The density of ZrSe2 (CdI2 type) as a function of strain along [11-20] under uniaxial stress

For ZrSe2 (CdI2 type), which strain along [11-20] under uniaxial stress brings the density to 5.737 g/cm³, give or take 0.009 g/cm³? We find out by running LDA in SIESTA. In this set of calculations, runs are possible at -4.5, -3, -1.5 and 0 % and nowhere in between.

The first run, at -1.5 %, gives 5.798 g/cm³. We are too high at the moment. Recall that stretching a crystal usually lowers its density. Following that, we try 0 % next, which gives 5.738 g/cm³. This is within the tolerance, and no further runs are needed.